Using vdW-DF-cx in SIESTA, I calculate the effective electron mass of one candidate at a time until one of 8 crystals that contain tellurium reaches 0.41 mₑ, within 0.01 mₑ.

The following table lists the minimum direct gap for every candidate, as known from earlier calculations.

```
candidate           minimum direct gap (eV)
Be3HgTe2S2 (R3m)                      0.986
MgBe3Te2S2 (R3m)                      2.063
Ga2TeSe (P-3m1)                       0.394
Mg2GaCuTe4 (I-42m)                    0.892
Cd4TeSe3 (Cm)                         0.466
KNaAl2Te4 (I422)                      1.528
Sc4GeTe7 (P-3m1)                      1.008
ZnCd3Te2Se2 (Amm2)                    0.544
```

I choose the next candidate using a trend from earlier results: in crystals that contain tellurium, a larger minimum direct gap mostly comes with a larger effective electron mass.

The first candidate is Cd4TeSe3. Its effective electron mass comes out as 0.06 mₑ. Since the value is too low, I choose a crystal with a larger minimum direct gap, namely KNaAl2Te4 at 1.528 eV. Its result is 0.30 mₑ. From the last two results, a straight line suggests a minimum direct gap near 2.015 eV. I take MgBe3Te2S2, the nearest of those left at 2.063 eV, and obtain 0.41 mₑ. That matches the target of 0.41 mₑ, and I stop after three runs.